### The mean nearest-neighbour distance of Cu2NF (P-4m2) and the pressure needed to reach a given value

We now ask at which pressure the mean nearest-neighbour distance of Cu2NF (P-4m2) reaches 1.9031 Å, to within 0.0030 Å, and we answer this with calculations using PET-OMat-S in UPET 0.3.1. Here the choice is limited: a run can be performed at 0, 5, 10 and 15 GPa, and at no other setting.

The search opens with a run at 0 GPa, which gives 1.9555 Å.

To correct a value that is too high, we use the fact that pressure usually brings the atoms closer together. It points to 5 GPa as the next setting, for which we find 1.9346 Å.

Since the last step helped but did not reach the target, we go further, to 10 GPa, where the calculation gives 1.9183 Å.

The straight line through the two most recent runs crosses the target at about 14.7 GPa. Taking the closest available setting, 15 GPa, we find 1.9051 Å.

Since this is within the tolerance of the target, the search ends at this point.